### Matching a wanted density within crystals of space group R3

The task is to find a density of 7.3 g/cm³, within 0.1 g/cm³, among 11 crystals of space group R3. Candidates are calculated one at a time using SevenNet-0 in SevenNet. The table below lists the mean atomic mass of each candidate, which is already known:

\begin{tabular}{lr}
\hline
candidate & mean atomic mass (u) \\
\hline
HfZn2GeO6 & 47.8 \\
Lu2AlGaO6 & 54.3 \\
LuScAlGaO6 & 41.3 \\
TaWMoN3 & 83.8 \\
ScAl2BiO6 & 40.4 \\
LiTaNbAgO6 & 48.5 \\
LuAl2BiO6 & 53.4 \\
Co6PdPtSi8 & 55.0 \\
Zr3Si3N8 & 33.6 \\
Co3NiSi4 & 43.5 \\
In6AsP5 & 76.6 \\
\hline
\end{tabular}

Candidates are chosen using a trend seen in earlier results for crystals of space group R3. Those with a higher mean atomic mass mostly show a higher density.

1. We begin with LuScAlGaO6, which gives 6.3 g/cm³.
2. The value is short of the target, so we pick HfZn2GeO6, whose mean atomic mass is higher at 47.8 u. The calculation gives 7.3 g/cm³.

The result is close enough to 7.3 g/cm³, and this crystal completes the search.